The task is to find the pressure at which Ni3PdSi2 (P-3m1) has a mean nearest-neighbour distance of 2.3843 Å, to within 0.0010 Å. The calculations use PBE in VASP. The calculations can be set up for the following settings and no others: 0, 1.5, 3, 4.5 and 6 GPa.

A first run at 0 GPa returns 2.3895 Å.
So far the result is too high. We know that pressure usually brings the atoms closer together. This points to 3 GPa as the next setting, which gives 2.3786 Å.
From the last two runs, a linear estimate gives roughly 1.4 GPa. The nearest setting is 1.5 GPa, with a result of 2.3840 Å.
This falls within the tolerance. The search is complete after three runs.